## Finding the strain along [0001] under uniaxial stress that gives TiVCl6 (P-31m) the wanted maximum atomic spin moment

The aim is to locate the strain along [0001] under uniaxial stress for which TiVCl6 (P-31m) has a maximum atomic spin moment of 1.857 μB, accurate to 0.007 μB, and SIESTA calculations at the vdW-DF-cx level serve this purpose. The crystal structures used here had previously been relaxed with PBE+D3(BJ). In practice this question can only be addressed at -1.6, -0.8, 0, +0.8 and +1.6 %, since these are the only settings at which runs are possible.

A calculation at 0 % provides the starting value of 1.828 μB. Being too low, the value calls for a second run to find the direction, and at +1.6 % this yields 1.898 μB. Linear estimation from the two most recent results places the target near +0.66 %. The closest setting on offer is +0.8 %, where the result is 1.861 μB. Since 1.861 μB, obtained at +0.8 %, meets the target of 1.857 μB, the search concludes after three runs.